# Films that contain cadmium: screening by surface energy

Target: a surface energy of 0.91 J/m² ± 0.02 J/m², sought among 11 films that contain cadmium. Each candidate is a separate Stillinger-Weber calculation in LAMMPS. Values of mean nearest-neighbour distance from earlier calculations are listed for every candidate below.

| candidate | crystal structure | film | mean nearest-neighbour distance (Å) |
|---|---|---|---|
| Cd3Se2S(100) | I-4m2 | 8.6 Å | 2.57 |
| CdSe(110) | zinc blende | 10.9 Å | 2.62 |
| Cd3SeS2(010) | Imm2 | 6.3 Å | 2.54 |
| ZnCdHg4Se6(010) | Cm | 6.4 Å | 2.56 |
| Cd3Hg2SeS4(11-20) | R3m | 8.5 Å | 2.54 |
| CdS(110) | zinc blende | 14.4 Å | 2.53 |
| CdZnS2(11-20) | P3m1 | 8.0 Å | 2.38 |
| CdHg2Te3(010) | Imm2 | 13.8 Å | 2.80 |
| Cd2TeS(11-20) | R3m | 8.7 Å | 2.60 |
| Zn3Cd2Te3Se2(11-20) | R3m | 8.7 Å | 2.58 |
| ZnCdHgSe3(11-20) | P3m1 | 10.5 Å | 2.54 |

Earlier work on films that contain cadmium suggests that their mean nearest-neighbour distances and surface energies mostly move in opposite directions, a larger mean nearest-neighbour distance going with a lower surface energy. That guided the selection here.

The search begins with ZnCdHgSe3(11-20), whose surface energy comes out at 0.71 J/m². Too low. Moving to a smaller mean nearest-neighbour distance, the search takes CdZnS2(11-20), at 2.38 Å, which returns 1.01 J/m². The value is above the target, so CdS(110) is chosen for its larger mean nearest-neighbour distance of 2.53 Å. Its result is 0.92 J/m². The result lies within the tolerance, which makes this the crystal being looked for.